## Crystals of space group C2/m: selection by bulk modulus

Using PET-OMAD-S in UPET, the bulk modulus is calculated for candidates from a set of 12 crystals of space group C2/m, one after another, until one reaches 59.1 GPa within 7.0 GPa. Earlier calculations give the mean nearest-neighbour distance of each candidate, as listed in the following table.

| candidate | mean nearest-neighbour distance (Å) |
|---|---|
| Hf4Ti3N7 | 2.15 |
| Ti4Fe2O | 1.98 |
| Sn3Sb2Te6 | 3.04 |
| TaPd5 | 2.71 |
| SiGe2 | 2.38 |
| Ga2InCu3O6 | 1.89 |
| Ge3SnS4 | 2.63 |
| Li2HF | 1.99 |
| Na6ZnGe2 | 2.82 |
| ZrPtSn2S8 | 2.46 |
| TiW2SnS8 | 2.41 |
| AlGa2Cu3S6 | 2.19 |

Among crystals of space group C2/m, a larger mean nearest-neighbour distance has mostly gone with a lower bulk modulus in earlier results, and the search makes use of this.

The first candidate is Hf4Ti3N7, whose bulk modulus comes out as 258.3 GPa. The result lies above the target, so the search turns to Sn3Sb2Te6, whose mean nearest-neighbour distance of 3.04 Å is larger. Its calculated value is 38.5 GPa. This is too low, so the next candidate should have a smaller mean nearest-neighbour distance: Na6ZnGe2, with 2.82 Å. It gives 19.1 GPa. The value for Na6ZnGe2 runs against the expected trend and lies further from the target. Other factors besides the mean nearest-neighbour distance play a part, and the search continues. Since the result is below the target, a crystal with a smaller mean nearest-neighbour distance is chosen next. This is Ge3SnS4, whose mean nearest-neighbour distance is 2.63 Å, and its result is 60.4 GPa. This crystal meets the target of 59.1 GPa within the tolerance, and the search ends after four runs.